## Selecting among films that contain tungsten by their densities of states near the Fermi level

The aim is to find, among 14 films that contain tungsten, one with a density of states near the Fermi level of 0.71 states/eV per atom to within 0.02 states/eV per atom. I compute the density of states near the Fermi level for one candidate at a time using PBEsol in VASP 6.6.1.

The table gives the mean nearest-neighbour distance of every candidate, as obtained in earlier calculations.

```
candidate,crystal structure,film,mean nearest-neighbour distance (Å)
TaAgW3(010),Cm,6.8 Å,2.6652
IrW(100),Pmma,4.4 Å,2.5815
NbWSi4(010),P2_1/m,9.1 Å,2.5650
TaWMo3(010),Cm,6.7 Å,2.6621
Nb3V2W3Si6Ge4(100),–,"12 Å, V at the surface",2.6173
WMo2(10-10),CdI2 type,11.5 Å,2.6111
HfWC(11-20),P3m1,4.6 Å,2.0862
NbWMo(100),Fmm2,6.3 Å,2.5834
ReWMo(010),–,"9 Å, Re at the surface",2.6321
Ta7Nb2W5(100),–,"11 Å, Nb at the surface",2.7279
Ta2WMo2(010),Fmmm,6.9 Å,2.7024
WMoB4(11-20),R3m,9.0 Å,1.8999
V2WC3(10-10),P-62c,12.8 Å,2.0612
WP(11-20),WC type,11.2 Å,2.4231
```

Among films that contain tungsten, a larger mean nearest-neighbour distance has mostly gone with a higher density of states near the Fermi level in earlier results, and I rely on this to choose among the candidates.

A first calculation for HfWC(11-20) yields 0.58 states/eV per atom.

The result falls short of the target. I therefore choose NbWSi4(010), whose mean nearest-neighbour distance is larger at 2.5650 Å, and obtain 0.56 states/eV per atom.

With NbWSi4(010), the value moved away from the target. Evidently the mean nearest-neighbour distance is not the only factor at play. Since the value is too low, the next candidate should have a larger mean nearest-neighbour distance. I take Ta7Nb2W5(100) (2.7279 Å), which yields 1.16 states/eV per atom.

The last two results, joined by a straight line, place the target at a mean nearest-neighbour distance of roughly 2.6057 Å. I take WMo2(10-10), whose mean nearest-neighbour distance of 2.6111 Å is closest, and obtain 0.69 states/eV per atom.

This crystal is the one sought, as its value is close enough to 0.71 states/eV per atom to meet the tolerance.